**Finding the strain along [110] under uniaxial stress that sets the volume per atom of Zr3SiO8 (P-43m)**

We look for the strain along [110] under uniaxial stress at which Zr3SiO8 (P-43m) has a volume per atom of 10.76 Å³, within 0.01 Å³. The runs use r2SCAN in VASP 6.6.1. The search is limited to 0, +1.2, +2.4 and +3.6 %. Runs at other settings are not possible.

First run: 0 %, giving 10.61 Å³.
So far the result is too low. We know that stretching a crystal usually gives it more volume. This points to +1.2 %, which gives 10.66 Å³.
A linear estimate from the last two runs points to about +3.6 %. We run the nearest setting, +3.6 %, and get 10.76 Å³.
That is close enough to 10.76 Å³. The search stops after three runs.